# Search over strain along [010] under uniaxial stress for a target volume per atom of TiAl2 (Cmmm)

This search looks for the strain along [010] under uniaxial stress that gives TiAl2 (Cmmm) a volume per atom of 16.042 Å³, within 0.020 Å³. All runs use PBE in VASP 6.6.1. The available settings are -2, -1, 0, +1 and +2 %. No others can be run.

The search starts at 0 %, which gives 15.946 Å³. Current value: too low. Since stretching a crystal usually gives it more volume, the search moves toward +2 %. The run at +2 % gives 16.127 Å³. By a straight line through the last two results, the target lies near +1.1 %. +1 % is the closest setting available. It yields 16.035 Å³. Target met: +1 % gives 16.035 Å³. Runs made: three runs.